### Minimum direct gap search among crystals that contain boron

Which of 8 crystals that contain boron has a minimum direct gap of 1.1 eV within 0.1 eV? Candidates calculated in turn with LDA using Quantum ESPRESSO. Input structures: relaxed with rVV10.

Mean atomic mass is available for every candidate:

| candidate | structure | mean atomic mass (u) |
|---|---|---|
| AlB3N4 | Amm2 | 14 |
| AlB5N6 | P-62m | 14 |
| AlB5As6 | P-62m | 44 |
| GaB3As2N2 | Pmm2 | 35 |
| Ga2B2AsN3 | Pmm2 | 35 |
| AlBN2 | C2/m | 16 |
| GaB3P2N2 | Pmm2 | 24 |
| AlB5P6 | P-62m | 22 |

Among crystals that contain boron, those with a higher mean atomic mass have mostly had a smaller minimum direct gap in earlier results, so the search uses mean atomic mass as a guide.

1. First candidate: GaB3P2N2. Minimum direct gap: 1.4 eV.
2. Too high, so the search moves to a higher mean atomic mass. GaB3As2N2, with 35 u, gives 1.1 eV.

GaB3As2N2 reaches 1.1 eV, which meets the target. Two runs in total.